At which pressure does the volume per atom of RbNbF3 (cubic perovskite) reach 15.8 Å³, within 0.1 Å³? Calculations with PBE in VASP 6.6.1 answer this. We can run the calculation at 0, 4, 8, 12 and 16 GPa only.

The calculation at 0 GPa comes first. It gives 16.7 Å³. The value so far is too high. We know that pressure lowers the volume per atom. So the next setting is 8 GPa. It gives 15.2 Å³. A linear estimate from the last two runs gives about 4.8 GPa. The closest setting we can use is 4 GPa. The result is 15.8 Å³. That is close enough. The search took three runs.